We want the biaxial strain in the (0001) plane at which VAl5 (R-3c) has a density of 3.287 g/cm³, give or take 0.007 g/cm³, and find it with PBE in GPAW. Only the settings -1, 0, +1 and +2 % are available for runs.

We start at 0 %, which gives 3.336 g/cm³.

The current value is too high. It is known that stretching a crystal usually lowers its density, so +2 % is the sensible next step. The run at +2 % gives 3.238 g/cm³.

From a straight line through the last two runs, the target should lie near +1.0 %. A run at +1 %, the nearest setting on offer, gives 3.286 g/cm³.

That is close enough to the target of 3.287 g/cm³, and the search stops after three runs.